## Crystals that contain yttrium and their maximum zone-centre phonon frequencies without LO shift: finding a match

So here's the problem: of 8 crystals that contain yttrium, which one has a maximum zone-centre phonon frequency without LO shift of 594.65 cm⁻¹, to within 5.00 cm⁻¹? We'll compute the maximum zone-centre phonon frequency without LO shift one candidate at a time, with MACE-MPA-0 in MACE.

We can start from what earlier calculations tell us, namely the mean nearest-neighbour distance of each candidate:

```
candidate	mean nearest-neighbour distance (Å)
KYCr2O6 (P-6m2)	2.0798
Y3Sc2AlN6 (C2/m)	2.2486
Y2GaInO6 (P-6m2)	2.0816
YSc2AlN4 (P4/mmm)	2.1165
YSi2 (P6/mmm)	2.6070
YGaN2 (Cm)	2.0579
Y2HfSiO7 (Cm)	1.8640
Lu2YAlO6 (R32)	1.9883
```

For crystals that contain yttrium, the mean nearest-neighbour distance and the maximum zone-centre phonon frequency without LO shift have mostly moved in opposite directions in earlier results: a larger mean nearest-neighbour distance, a lower maximum zone-centre phonon frequency without LO shift. That tells us where to look next.

The first candidate is YSi2, which gives 363.09 cm⁻¹. The result is below the target, so we pick a crystal with a smaller mean nearest-neighbour distance, namely Y3Sc2AlN6 at 2.2486 Å, and get 595.67 cm⁻¹. So this crystal is the match, and the search ends after two runs.